We look for a crystal with a minimum direct gap of 1.88 eV, give or take 0.10 eV, among 8 crystals of space group R3 that contain nitrogen. Each candidate is calculated in turn with r2SCAN in GPAW. We took the structures as relaxed with PBEsol and did not relax them again. Below are the candidates together with their known mean atomic mass.

| candidate | mean atomic mass (u) |
|---|---|
| ScAl5N6 | 21.99 |
| AlIn2N3 | 49.77 |
| Al5InN6 | 27.81 |
| Al5GaN6 | 24.06 |
| Sc2AlN3 | 26.49 |
| Si3Ge3N8 | 29.59 |
| Ga5InN6 | 45.62 |
| AlGa2N3 | 34.74 |

In crystals of space group R3 that contain nitrogen, as earlier results show, the minimum direct gap mostly decreases as the mean atomic mass becomes higher. This served as our guide in the search.

First we calculate Al5InN6 and obtain 3.52 eV.

Since the value is too high, the next choice is Ga5InN6, with a higher mean atomic mass of 45.62 u. Its result is 1.90 eV.

That matches the target of 1.88 eV, and the search stops after two runs.